Adjustment of biaxial strain in the (001) plane to meet a mean nearest-neighbour distance specification for PbTiO3 (P4mm)

To find the biaxial strain in the (001) plane that brings the mean nearest-neighbour distance of PbTiO3 (P4mm) to 1.999 Å (within 0.001 Å), a series of PBEsol calculations was run in Quantum ESPRESSO 7.5. Only the following settings can be checked: 0, +0.8, +1.6 and +2.4 %.

Run 1 was made at 0 % and gave 1.991 Å. So far the value is too low, and stretching a crystal usually moves its atoms apart. On that basis +1.6 % is next. Outcome: 2.008 Å. From the last two points, a linear estimate places the target at about +0.75 %. The run at +0.8 %, the closest setting, returns 1.999 Å. This lies within tolerance of the target of 1.999 Å, and the search ends after three runs.

Below is the complete list of runs, kept in the order they were performed.

| strain (%) | mean nearest-neighbour distance (Å) |
|---|---|
| 0 | 1.991 |
| 1.6 | 2.008 |
| 0.8 | 1.999 |